We have 11 crystals that contain oxygen and want one with a minimum direct gap of 1.45 eV, give or take 0.10 eV. The minimum direct gap is calculated with PBE+D3, using CP2K, for one crystal at a time. Before these calculations, the structures had been relaxed with PBE, which is not the method used for the values here. To guide the search we use the mean atomic mass, already known for each candidate and listed below.

```
candidate   structure  mean atomic mass (u)
BaMgC2O6         R-3m                    28
SnSiO4         Pmn2_1                    35
SrSnO3         I4/mcm                    51
SiGeO4         P2_1/c                    27
Li16Sb2N8O        R-3                    18
SiO2           Pna2_1                    20
Na5AuSO2       P4/mmm                    42
GeO2             Pbcn                    35
BaSnO3            R32                    61
NaLaO2       I4_1/amd                    48
NaZnP2HO7         P-1                    22
```

For crystals that contain oxygen, earlier results give a useful rule: the mean atomic mass and the minimum direct gap mostly move in opposite directions, so a higher mean atomic mass points to a smaller minimum direct gap. We let this guide the search. We begin with NaLaO2, which gives 3.08 eV. Too high. We therefore choose BaSnO3, with a higher mean atomic mass of 61 u, and obtain 1.29 eV. Too low. We therefore choose SrSnO3, with a lower mean atomic mass of 51 u, and obtain 1.48 eV. So this crystal fits the target within the tolerance, and we stop here.